**Finding the strain along [010] under uniaxial stress that gives TaNbO5 (Pmn2_1) a chosen minimum direct gap**

We want the strain along [010] under uniaxial stress at which TaNbO5 (Pmn2_1) has a minimum direct gap of 2.529 eV, with a tolerance of 0.010 eV. Each run is a WC calculation in SIESTA. The structures used here are not relaxed with the same method. They were relaxed earlier with LDA. For this question, the set of allowed settings is fixed: -1, -0.5, 0, +0.5 and +1 %.

The first setting tried is +1 %, which gives 2.729 eV. The result of the first run, made at the edge of the range of settings, was above the target. This leaves settings on one side only. Of these, +0.5 % is run next, with the result 2.661 eV. The linear estimate from the last two runs is about −0.47 %. At −0.5 %, the nearest available setting, the result is 2.529 eV. No further runs are needed, because this value is within the tolerance. In total, the search took three runs.